Exercise: tuning the transverse strain of MnFe2Si (Heusler) through the strain along [111] under uniaxial stress

Our target is a transverse strain of 0.44 % for MnFe2Si (Heusler), with a tolerance of 0.04 %. The quantity to vary is the strain along [111] under uniaxial stress. Calculations are done with PBEsol in VASP 6.6.1. The calculations are limited to the settings -2, -1, +1 and +2 %.

We begin at +1 %. The result is -0.21 %.

We have a value that is too low. It is known that a crystal that is stretched in one direction usually shrinks across it. That points the search toward -2 %. With -2 % we obtain 0.44 %.

The result agrees with the target 0.44 % within the tolerance. We stop after two runs.